Biaxial strain in the (001) plane and the density of C (diamond)

We seek the biaxial strain in the (001) plane at which C (diamond) has a density of 3.40 g/cm³, within 0.01 g/cm³. The answer comes from PET-OMat-S+D3(BJ) calculations in UPET. Only the settings -2.4, -1.2, 0, +1.2 and +2.4 % are available for runs.

At -2.4 %, the first run yields 3.69 g/cm³. The value so far is too high. It is known that stretching a crystal usually lowers its density. The next run therefore used -1.2 % and gave 3.61 g/cm³. The last two runs define a straight line. It meets the target near +1.9 %. The nearest setting we can use is +2.4 %, which gives 3.40 g/cm³. The result lies within the tolerance. No further runs are needed.

The table below lists all runs in the order they were made.

```
strain (%)  density (g/cm³)
-2.4                   3.69
-1.2                   3.61
2.4                    3.40
```